The biaxial strain in the (11-20) plane at which the volume per atom of LiO (P6_3/mmc) equals 7.8 Å³ within 0.1 Å³ is sought. Calculations are carried out with AM05 in Quantum ESPRESSO. No setting other than -3, -1.5, 0, +1.5 and +3 % can be used in a run.

The search is started at +1.5 %, where 8.4 Å³ is found. The next setting is 0 %, since the value so far is too high and stretching a crystal usually gives it more volume. The run with 0 % returns 8.2 Å³. A linear estimate places the target at about -3.0 %. Since -3 % is the nearest setting available, the next run is made there, with a result of 7.8 Å³. This is within the tolerance around the target of 7.8 Å³, and the search is ended after three runs.